Finding the biaxial strain in the (001) plane that gives TiWO4 (I-4m2) a target strain normal to the plane

To find the biaxial strain in the (001) plane at which TiWO4 (I-4m2) has a strain normal to the plane of -0.708 % (within 0.080 %), I ran a series of PBE calculations in Quantum ESPRESSO 7.5. It should be said that the calculations are restricted to -2, -1, +1 and +2 %.

At +1 %, the calculation gives -0.382 %. At this point the result is too high. It is known that a crystal that is stretched in a plane usually gets thinner across it, so the search moves to +2 %. This gives -0.733 %. With the result inside the tolerance, the search stops at this point.